A target density among crystals that contain phosphorus

Among 12 crystals that contain phosphorus, one with a density of 3.673 g/cm³ is sought, within 0.080 g/cm³. The candidates are calculated one by one with PBE+D3 in SIESTA.

For every candidate, the mean atomic mass is already available. The list follows.

| candidate | structure | mean atomic mass (u) |
|---|---|---|
| GaInP2 | P-4m2 | 61.62 |
| Ga2In3AsP4 | R3m | 68.27 |
| Al5As3P2 | R3m | 42.16 |
| Cd2PI | R3m | 95.67 |
| Al4SbAsP2 | Cm | 45.82 |
| AlP3O9 | Cc | 20.30 |
| Al3As2P | Cmc2_1 | 43.63 |
| NaPTeSe | P3m1 | 65.13 |
| AlBPN | P-6m2 | 20.69 |
| CdP2 | I4_122 | 58.12 |
| ZnCd3P8 | C222 | 54.20 |
| GaIn4As2P3 | R3m | 77.18 |

Among crystals that contain phosphorus, a higher mean atomic mass usually goes with a higher density. The search uses this to pick the next candidate.

1. First, ZnCd3P8 is calculated. It gives 4.201 g/cm³.
2. This is too high. So a crystal with a lower mean atomic mass is next: Al5As3P2, with 42.16 u. It gives 3.140 g/cm³.
3. A linear estimate from the last two results points to a mean atomic mass near 48.21 u. The closest remaining candidate is Al4SbAsP2 (45.82 u). Its result is 3.228 g/cm³.

The search stops with no crystal found. To fit, a crystal would need a mean atomic mass of at least 45.82 u and at most 54.20 u. This follows from the results of three runs and from the rule used to pick candidates. No remaining candidate has such a mean atomic mass. The nearest value came from Al4SbAsP2, which has 3.228 g/cm³.